We searched for the strain along [0001] under uniaxial stress at which the minimum direct gap of Sc2Ge2Te5 (P-3m1) equals 0.694 eV to within 0.010 eV. All runs used vdW-DF-C09 as implemented in SIESTA. The calculations used structures that had previously been relaxed with rev-vdW-DF2. Runs can be performed at -3.6, -2.4, -1.2 and 0 %, and at no other setting.

The starting point was 0 %, which gave 0.759 eV. The search began at an extreme setting. That run gave a value above the target. All remaining candidates therefore lie on one side. The next run, at -1.2 %, gives 0.701 eV. This lies within the tolerance of the target value. No further runs are needed.